At which strain along [0001] under uniaxial stress does the minimum direct gap of MgZnSe2 (P3m1) reach 1.524 eV, within 0.010 eV? This is answered here by calculations with PBEsol in VASP 6.6.1. Calculations are available only at the following settings: 0, +1.5, +3 and +4.5 %.

We begin at 0 %, where the calculation gives 1.579 eV.

The search began at one boundary of the settings, where the value proved too high. Moving to the only side left, it tries +1.5 % and finds 1.526 eV.

This is within the tolerance, so the search ends here.